Among 12 crystals of space group P4/mmm that contain platinum, we seek an elastic constant C13 of 209.9 GPa, within 4.0 GPa. Each trial is one SevenNet-l3i5 calculation in SevenNet. Below, volume per atom for each candidate, taken from earlier calculations.

```
candidate	volume per atom (Å³)
Co2NiPt	12.191
Al4Co2NiPt	12.495
Co2Ni5Pt	11.479
Y2ZnPt	22.395
Fe2Ni5Pt	11.760
Hf2CuPt	17.773
Zr2CuPt	18.179
Fe6CoPt	12.113
Nb2CuPt	16.221
Co9PdPt2	12.209
Ti2CuPt	15.223
Co3PdPt2	13.544
```

Earlier results for crystals of space group P4/mmm that contain platinum show that a larger volume per atom mostly goes with a lower elastic constant C13. This guides the choice. We start with Co9PdPt2: 155.4 GPa. Since the value is too low, Co2Ni5Pt follows, its volume per atom being smaller at 11.479 Å³. It yields 210.5 GPa. This crystal meets the tolerance and ends the search.